Candidates: 12 crystals that contain tin. Target: a volume per atom of 24.50 Å³, within 0.40 Å³. Method LDA, code CP2K 2026.2, one candidate per run. For all candidates, the mean atomic mass is known beforehand:

```
candidate         mean atomic mass (u)
SnF4 (I4/mmm)                    38.94
Si3Sn2C3 (Pm)                    44.71
Ge4Sn3C (P-43m)                  82.33
GeSnTeS (R3m)                    87.75
ZnCdSn2O4 (Imm2)                 59.90
TiSnSeS3 (P3m1)                  56.95
ZrSnSe2S2 (P2/m)                 72.00
CdSn5O6 (P4mm)                   66.83
TiSnO4 (Cmmm)                    38.43
Si4GeSn (I-4m2)                  50.61
ZnSn3O4 (Amm2)                   60.69
Sn3C5 (P-43m)                    52.02
```

In earlier results for crystals that contain tin, the volume per atom is mostly larger when the mean atomic mass is higher. This is used to choose the next candidate.

Starting with TiSnO4 gives a volume per atom of 10.91 Å³. Since the value is below the target, a candidate with a higher mean atomic mass follows: GeSnTeS, at 87.75 u. Result: 24.65 Å³. The target value 24.50 Å³ is met by this crystal, and the search stops.